## Locating a crystal with a given formation energy among crystals of three elements

A formation energy of -0.2594 eV/atom is wanted, within 0.0500 eV/atom. The candidates are 12 crystals of three elements. Each is calculated in turn, with r2SCAN in VASP. Values of mean nearest-neighbour distance from earlier calculations are available for all candidates. They are shown here.

| candidate | mean nearest-neighbour distance (Å) |
|---|---|
| Na3BSe3 (C2/c) | 2.383 |
| GaIn4Sb5 (Imm2) | 2.768 |
| CsCuS2 (Cmcm) | 2.532 |
| TiMoSi (half-Heusler) | 2.580 |
| K3Ag3Bi2 (P-6m2) | 3.082 |
| Al2GaN3 (P3m1) | 1.897 |
| CoNi4Si10 (R-3m) | 2.299 |
| NbCo2Pt (Heusler) | 2.624 |
| NbMo2N3 (P-6) | 2.036 |
| Zn4SeS3 (Pm) | 2.345 |
| CaAg2S2 (P-3m1) | 2.682 |
| Zr3HfO8 (Amm2) | 2.068 |

It has been found for crystals of three elements that, where the mean nearest-neighbour distance is larger, the formation energy is mostly higher as well. This guides the search.

First, CoNi4Si10 is calculated. The result is -0.3847 eV/atom.

The result is too low. A larger mean nearest-neighbour distance is therefore sought. Na3BSe3 is chosen (2.383 Å), and it gives -0.9724 eV/atom.

For Na3BSe3, the value moved the wrong way. The mean nearest-neighbour distance is therefore not the only factor. The search goes on. Since the value was too low, NbCo2Pt was calculated next, as its mean nearest-neighbour distance of 2.624 Å was larger. The result was -0.2145 eV/atom.

This crystal meets the requirement. The search is finished after three runs.